### Searching among crystals that contain oxygen for a given band gap

Our search covers 12 crystals that contain oxygen. The target is a band gap of 2.4 eV with a tolerance of 0.2 eV. Each step is one calculation with PBEsol in VASP 6.6.1.

The mean atomic mass is already known for every candidate. It is listed below.

| candidate | structure | mean atomic mass (u) |
|---|---|---|
| Bi4I3BrO4 | P4mm | 113.4 |
| Ag2O | Pn-3m | 77.2 |
| LaRuPO | P4/nmm | 71.7 |
| Ga2O3 | R-3c | 37.5 |
| MgO | P1 | 20.2 |
| SiO2 | P4_32_12 | 20.0 |
| InMoSbO6 | P2_12_12 | 47.6 |
| MgO2 | I4/mcm | 18.8 |
| TiO2 | P2_1/m | 26.6 |
| BaTiO3 | cubic perovskite | 46.6 |
| Al2O3 | P-3m1 | 20.4 |
| SiO2 | P3_121 | 20.0 |

In earlier results for crystals that contain oxygen, crystals with a higher mean atomic mass mostly show a smaller band gap. The choice of candidate follows this trend.

Our first calculation is for TiO2. The band gap is 2.1 eV.

We are below the target, so the next crystal should have a lower mean atomic mass. Al2O3 fits, with 20.4 u, and gives 2.4 eV.

The result lies within the tolerance, so we have found the crystal we wanted after two runs.